## Finding the pressure that gives YScGa2N4 (Cm) a wanted density

We want the density of YScGa2N4 (Cm) to come to 6.129 g/cm³, within 0.020 g/cm³, by changing the pressure. Calculations with PET-OMAD-S in UPET 0.3.1 show when it does. Keep in mind that runs can be done at 0, 3, 6 and 9 GPa and nowhere in between.

Start with 0 GPa: the result is 6.005 g/cm³. Because pressure raises the density, a value that is too low points to 3 GPa. That run gives 6.127 g/cm³. That is close enough to the target of 6.129 g/cm³, and we are done after two runs.